## GaIn4Sb5 (Imm2): adjusting share of Sb replaced by As to reach a target density

This search concerns GaIn4Sb5 (Imm2): which share of Sb replaced by As gives a density of 5.45 g/cm³, within 0.01 g/cm³? Each run is a MACE-MPA-0+D3(BJ) calculation in MACE. We can only run the calculations at 0, 40, 60, 80 and 100 %.

At 0 %, the first result is 5.65 g/cm³.

The value from the first run, made at the extreme setting, is too high. With only one direction left, we take 40 % next. The result is 5.60 g/cm³.

This moved in the right direction, though not far enough. The next run is further on, at 60 %, and gives 5.57 g/cm³.

The last step went the right way but not far enough, so we go further, to 100 %. It gives 5.45 g/cm³.

The result matches the target within the tolerance, so we stop here.